### A target density among crystals of space group Cmmm

Which of 10 crystals of space group Cmmm has a density of 8.8 g/cm³, within 0.2 g/cm³? We calculate the density for one candidate at a time with EAM in LAMMPS. The mean atomic mass of each candidate is already known and is listed below.

| candidate | mean atomic mass (u) |
|---|---|
| TiFe3Co2 | 55.5 |
| Fe2CoPt | 91.4 |
| Fe5Co3Ni2 | 57.3 |
| Fe2CoPd | 69.3 |
| Fe2CoNi | 57.3 |
| Fe3Co2Ni | 57.3 |
| Ni5Pd2Pt | 87.7 |
| Fe7Co5Ni2 | 57.4 |
| Al3Ni5 | 46.8 |
| TaMo5 | 110.1 |

Among crystals of space group Cmmm, a higher mean atomic mass has mostly gone together with a higher density in earlier results. This helps us decide which candidate to try.

Our first choice is Fe2CoPt. Its density is 12.7 g/cm³. To bring the result down, we choose Al3Ni5, whose mean atomic mass is lower at 46.8 u. The calculation gives 7.0 g/cm³. The straight line through the last two results meets the target at a mean atomic mass of about 60.9 u, so Fe7Co5Ni2, with 57.4 u, comes next. It gives 8.3 g/cm³. That is too low, so next comes a crystal with a higher mean atomic mass: Fe2CoPd, whose mean atomic mass is 69.3 u. It gives 9.2 g/cm³. After four runs, the search stops without finding the crystal. The rule behind the search places its mean atomic mass between 57.4 u and 69.3 u, and no candidate left untried has a value there. The nearest we came was Fe2CoPd, with 9.2 g/cm³.